We screen 14 crystals of space group C2/m for a density of 4.120 g/cm³, with a tolerance of 0.200 g/cm³. Each calculation uses PET-OMat-S+D3(BJ) in UPET and treats a single candidate.

The mean atomic mass is already known for every candidate, as listed below.

```
candidate,mean atomic mass (u)
InSe,96.9
YSc2N3,36.8
HfSnSeS3,78.7
GaAgBr4,82.9
CaCdCl4,49.0
HfSeS,96.5
Bi2TeSeS,131.3
WMoSe4,99.3
Ca3MnO4,29.9
BaSe3,93.6
Bi2TeSe2,140.7
CuAsCl4,46.7
InAuCl4,75.6
Ca2Mn3O8,28.7
```

Previous results on crystals of space group C2/m indicate that the density is mostly higher where the mean atomic mass is higher. The search relies on this trend. We start with WMoSe4, which gives 8.292 g/cm³. This exceeds the target. The next candidate has a lower mean atomic mass. We choose Ca2Mn3O8, with 28.7 u, which yields 4.042 g/cm³. The target, 4.120 g/cm³, is thus met by this crystal. In total the search took two runs.